The aim is to find, among 16 crystals that contain yttrium, one with a maximum zone-centre phonon frequency without LO shift of 143.33 cm⁻¹ within 20.00 cm⁻¹. Candidates are calculated one after the other with MACE-MPA-0 in MACE.

The volume per atom of each candidate, known from earlier calculations, is listed below.

| candidate | structure | volume per atom (Å³) |
|---|---|---|
| LaYAl2O6 | R32 | 10.8 |
| YZrFe2Co2 | Imm2 | 15.0 |
| YAlSi2O7 | C2/m | 11.3 |
| Y3TiO6 | Cm | 14.3 |
| YGaBi2 | P3m1 | 38.3 |
| La4LuYO9 | Cm | 15.7 |
| Y2ScTiO6 | I4/m | 12.1 |
| YGa2InN4 | I-4m2 | 12.1 |
| YTiAl2O6 | R3 | 10.4 |
| YTaO4 | P-4m2 | 11.7 |
| Y2TaN3O | Immm | 13.8 |
| YAlInN3 | P3m1 | 12.1 |
| YSc2Ga3N6 | Pm | 11.3 |
| YNi3 | Cu3Au type | 14.5 |
| YSc2InN4 | I-4m2 | 12.7 |
| Ba2YCu5S6 | C2/m | 20.7 |

Among crystals that contain yttrium, a larger volume per atom has mostly gone with a lower maximum zone-centre phonon frequency without LO shift in earlier results, and the search uses this as a guide.

The search begins with YTaO4. Its maximum zone-centre phonon frequency without LO shift is 655.17 cm⁻¹.

Being above the target, this calls for a larger volume per atom. YGaBi2, at 38.3 Å³, gives 140.24 cm⁻¹.

This result lies within the tolerance, so this crystal is the one looked for.